Which crystal should we pick? The candidates are 11 crystals that contain chromium. The goal is a density of states near the Fermi level of 0.34 states/eV per atom, within 0.02 states/eV per atom. We compute the density of states near the Fermi level of each candidate separately, with vdW-DF-cx in SIESTA.

Earlier calculations give the mean nearest-neighbour distance of each candidate. They are listed below.

| candidate | mean nearest-neighbour distance (Å) |
|---|---|
| VCrTe4 (P2/m) | 2.71 |
| Cr3GaO (Pm-3m) | 2.06 |
| Cr6CoMo (P-6m2) | 2.46 |
| CrAlC (R-3m) | 2.16 |
| Cr4Te3Se (P4mm) | 2.53 |
| CrBC (R-3m) | 1.79 |
| CrPC (R-3m) | 2.07 |
| NbCrN (P4/nmm) | 2.06 |
| CrMoN2 (Pmm2) | 2.08 |
| CrO2 (P4_2/mnm) | 1.89 |
| NbCr2N3 (Immm) | 2.05 |

For crystals that contain chromium, past results show a trend. When the mean nearest-neighbour distance is larger, the density of states near the Fermi level is mostly higher as well. We let this guide the search. The first candidate is CrMoN2. Its density of states near the Fermi level comes out at 0.62 states/eV per atom. Above the target, so the next candidate should have a smaller mean nearest-neighbour distance. CrO2, at 1.89 Å, gives 0.24 states/eV per atom. A linear estimate from the last two results points to a mean nearest-neighbour distance near 1.94 Å. The closest remaining candidate is NbCr2N3, with 2.05 Å. Its result is 0.33 states/eV per atom. This crystal meets the target, 0.34 states/eV per atom, and we stop after three runs.